## Picking from crystals that contain oxygen by static permittivity

Goal: which of 10 crystals that contain oxygen has a static permittivity of 10.9, within 0.2? Static permittivity calculated one candidate at a time, with r2SCAN in the unnamed code.

Minimum direct gap of the candidates, from earlier calculations:

| candidate | structure | minimum direct gap (eV) |
|---|---|---|
| Cs2O | R-3m | 1.872 |
| SnO2 | I4_1/amd | 2.747 |
| Y2ScAg3O6 | C2/m | 2.787 |
| AlCuO2 | R-3m | 2.861 |
| NaAlO2 | R-3m | 5.914 |
| Li2O | antifluorite | 6.203 |
| NbBiO4 | P2/c | 2.549 |
| Na2WO4 | spinel | 5.743 |
| BeO | P4_2/mnm | 8.117 |
| Li3VO4 | Pmn2_1 | 4.515 |

For crystals that contain oxygen, a larger minimum direct gap mostly goes with a lower static permittivity. That is from earlier results. We use it to pick the next candidate. Started with Li3VO4. Got 6.5. This is below the target, so a crystal with a smaller minimum direct gap is next: AlCuO2, with 2.861 eV. It gives 9.0. Too low a result points to a smaller minimum direct gap, and NbBiO4, at 2.549 eV, is calculated next, yielding 61.6. The value is too high. With a larger minimum direct gap of 2.787 eV, Y2ScAg3O6 is next and gives 10.8. This crystal is the one we wanted. Search done after four runs.